We want to know at which pressure the isotopically pure lattice thermal conductivity at 300 K of Zr2SN2 (P-3m1) comes to 29.76 W/(m K), allowing 0.50 W/(m K) either way. PET-OMAD-S calculations in UPET will tell us. In this exercise, calculations are limited to 0, 2, 4 and 8 GPa.

The first run, at 2 GPa, gives 22.36 W/(m K).

That is too low. One run does not show which way to go, so the second run is at 0 GPa. It gives 19.88 W/(m K).

Fitting a straight line through the last two runs gives about 8.0 GPa for the target. The next run is therefore at 8 GPa, the nearest available setting, and gives 29.70 W/(m K).

The result is within the tolerance, and the search is finished after three runs.